### Finding the biaxial strain in the (001) plane that gives GeF2 (Pnma) the wanted volume per atom

The question for this entry: at which biaxial strain in the (001) plane does the volume per atom of GeF2 (Pnma) reach 16.713 Å³, within 0.030 Å³? We answer it with PBE+D3(BJ) calculations in GPAW. The setup allows runs at -1.5, -0.75, 0, +0.75 and +1.5 % and at nothing in between.

Starting point: +0.75 %, which gives 16.558 Å³.

Our last value was too low, and since stretching a crystal usually gives it more volume, we know where to look next. The run at +1.5 % gives 16.707 Å³.

This is within the tolerance, and the search is complete after two runs.